The mean nearest-neighbour distance of K2Sr8Si3S5 (Fmm2) depends on the pressure. Which pressure gives 2.8097 Å, within 0.0010 Å? SevenNet-l3i5 calculations in SevenNet are used to find out. Runs are available only at 0, 0.5, 1 and 1.5 GPa.

Run 1 at 1 GPa gives 2.8175 Å.

Current value: too high. It is known that pressure usually brings the atoms closer together. That points to 1.5 GPa, which gives 2.8102 Å.

This is within the tolerance. The search ends.